**Screening crystals that contain oxygen for a chosen band gap**

Which of these 12 crystals that contain oxygen has a band gap of 3.3 eV, within 0.1 eV? We calculate the band gap one candidate at a time with PBEsol in Quantum ESPRESSO. We already have the formation energy for all candidates from earlier calculations. Here they are.

| candidate | structure | formation energy (eV/atom) |
|---|---|---|
| Ca4AsPO | P4/mmm | -1.751 |
| TiSiN2O | Cc | -1.793 |
| Ba3Zr2O7 | I4/mmm | -3.277 |
| HfSnO4 | P2/c | -2.663 |
| LaAlPbO4 | I4mm | -2.656 |
| Sc2Hf3C4O | R3m | -1.284 |
| Sc2TiO5 | Cmc2_1 | -3.482 |
| GaSiO3 | P-31m | -2.368 |
| Na4I2O | I4/mmm | -1.367 |
| SrNbAl2O6 | R32 | -2.724 |
| Ag8SO3 | P-42m | -0.028 |
| CsNb2SbO7 | P4/mmm | -2.204 |

For crystals that contain oxygen, earlier results point to a pattern: when the formation energy is higher, the band gap is mostly smaller. We choose candidates with that in mind.

Starting with Na4I2O, we get 2.3 eV.

The result falls short, so we pick CsNb2SbO7, whose formation energy is lower at -2.204 eV/atom. We get 1.5 eV.

The result for CsNb2SbO7 moved away from the target, against the rule of thumb, so formation energy is not all that counts. We continue. Since that is too low, we choose Sc2TiO5, with a lower formation energy of -3.482 eV/atom, and obtain 3.3 eV.

So this crystal is the one we were looking for.